We want the biaxial strain in the (0001) plane at which ScInN2 (R-3m) has a mean nearest-neighbour distance of 2.281 Å. A deviation of up to 0.002 Å is acceptable. The calculations use AM05 in SIESTA 5.4.2. Only the settings -0.75, 0, +0.75 and +1.5 % are open to us.

The starting point is 0 %. There the value is 2.268 Å.

At this point the value is too low. A known fact helps here: stretching a crystal usually moves its atoms apart. It points the search toward +0.75 %. The value for +0.75 % is 2.276 Å.

A straight line through the last two runs reaches the target at about +1.22 %. The nearest available setting is +1.5 %. It gives 2.285 Å.

No available setting meets the target of 2.281 Å. The neighbours +0.75 % and +1.5 % bracket it. Both results miss by more than the tolerance. The nearer one is +1.5 %, at 2.285 Å. Between the two, a straight line crosses the target near +1.17 %.